## Which of the films that contain niobium has the wanted surface energy

Target: a surface energy of 2.560 J/m², within 0.080 J/m². Candidates: 11 films that contain niobium. Each is calculated in turn with r2SCAN, using VASP 6.6.1. Table: mean nearest-neighbour distance for each candidate, from earlier calculations.

\begin{tabular}{lrrr}
\hline
candidate & crystal structure & film & mean nearest-neighbour distance (Å) \\
\hline
Nb2O5(010) & Pmmn & 19.5 Å & 1.8593 \\
NbRh(110) & P4/mmm & 8.0 Å & 2.7319 \\
TiNbC2(110) & P4/mmm & 6.6 Å & 2.1483 \\
Ta2NbIr(110) & Heusler & 6.8 Å & 2.7216 \\
TaNbRu2(110) & P4/mmm & 10.7 Å & 2.6488 \\
TaNbAsP(010) & Cm & 8.4 Å & 2.4905 \\
TaNbAs4(010) & Cm & 5.1 Å & 2.5456 \\
NbW3(010) & Cmmm & 4.5 Å & 2.5949 \\
TiNbCu2(110) & P4mm & 8.8 Å & 2.5625 \\
TiNbO4(100) & Cmmm & 6.6 Å & 1.8994 \\
Nb2Cr2CN(110) & P4mm & 6.4 Å & 2.0356 \\
\hline
\end{tabular}

Since earlier results for films that contain niobium mostly pair a larger mean nearest-neighbour distance with a higher surface energy, the search is guided by the mean nearest-neighbour distance.

1. First candidate: NbRh(110), with 2.660 J/m².
2. To lower the result, the next crystal has a smaller mean nearest-neighbour distance: TaNbRu2(110), 2.6488 Å, giving 2.534 J/m².

The search is over: this is the crystal sought. Total: two runs.